At which share of Ga replaced by Al does Ga2O3 (R-3c) attain a band gap of 3.266 eV, within a tolerance of 0.200 eV? Calculations with SCAN in GPAW are used to answer this. All calculations were performed on structures that had been relaxed beforehand with PBEsol. Runs can be carried out at 0, 25, 50, 75 and 100 % only.

A first calculation is carried out at 100 %. It gives 7.008 eV.

With the first run placed at the limit of the range and its value above the target, the choice of direction is fixed. The workflow proceeds to 75 %, for which the result is 5.582 eV.

Fitting a straight line to the two most recent runs gives an estimate of about 34 %. The nearest setting that can be used is 25 %, where the result is 3.993 eV.

A linear estimate based on the last two results places the target near 2 %. The run is made at the closest available setting, 0 %, and yields 3.320 eV.

This value agrees with the target of 3.266 eV within the tolerance, so no further run is required.